Setting the mean nearest-neighbour distance of WSeS (single layer) through the biaxial strain in its plane

Using GFN1-xTB in tblite, I looked for the biaxial strain in its plane that brings the mean nearest-neighbour distance of WSeS (single layer) to 2.445 Å, to within 0.002 Å. Keep in mind that we can run it at -1.5, 0, +1.5 and +3 %, and at no other setting.

The first setting tried was 0 %, and it gave 2.456 Å. Up to now the value is too high. It is known that stretching a crystal usually moves its atoms apart. Following that, the search moves on to -1.5 %, where the result is 2.446 Å. This result is close enough to 2.445 Å, so no further runs are needed. The search took two runs in total.